At what biaxial strain in its plane does Zr3Hf2S10 (single layer) reach an ionisation energy of 6.798 eV, to within 0.020 eV? Calculations with HSE06@PBE in GPAW can settle this. Before these calculations, the structures had been relaxed with a different method, PBE. Only the following settings are available for the runs: -2.4, -1.2, 0, +1.2 and +2.4 %.

The first run, at 0 %, gives 6.997 eV.
Too high, but a single run doesn't show the trend. A second run at +1.2 % gives 7.081 eV.
Fitting a straight line to the last two runs suggests −2.8 %. The closest setting on offer is −2.4 %, and the result is 6.795 eV.
That meets the target within the tolerance, and the search ends here.